We next determine the share of Cd replaced by Hg that gives Cd8Te6SeS (Pmm2) a density of 7.17 g/cm³, within 0.10 g/cm³, through a series of r2SCAN calculations in VASP. Runs are available at 0, 37.5, 50, 75 and 100 % and at no other settings.

At 37.5 %, the starting point, the result is 6.38 g/cm³.
This is too low, and a single run does not tell us which way to go, so we made a second run at 50 %. It gives 6.63 g/cm³.
The linear estimate based on the last two runs is about 77 %. Running at 75 %, the nearest setting on offer, gives 7.16 g/cm³.
This is within the tolerance of the target value, so the search ends here after three runs.

The runs are gathered below, in the same order in which they were performed.

```
share replaced (%)  density (g/cm³)
37.5                           6.38
50                             6.63
75                             7.16
```